The target is a mean nearest-neighbour distance of 2.208 Å ± 0.003 Å for ZrN (rock salt). The thickness of a film with (110) faces is varied and each setting is evaluated with PET-OMat-S in UPET. Calculations are available only at the following settings: 6.5, 8.1, 9.7 and 11.4 Å.

At 8.1 Å, the initial calculation yields 2.188 Å.

Too low. To determine the trend, a second run is made at 9.7 Å, yielding 2.210 Å. This meets the target of 2.208 Å within tolerance, and the search stops.